This search seeks the share of Si replaced by Ge for which VCo2Si2 (I4/mmm) has a maximum atomic spin moment of 2.147 μB, with a tolerance of 0.009 μB. Each run is an r2SCAN calculation performed in VASP 6.6.1. Calculations are available only at the following settings: 25, 50, 75 and 100 %.

The initial setting is 25 %. This gives 2.011 μB. The first run lay at the limit of the available settings, and its value is too low. Of the settings left, 75 % is taken next. The result is 2.143 μB. With this result inside the tolerance, the search is complete after two runs.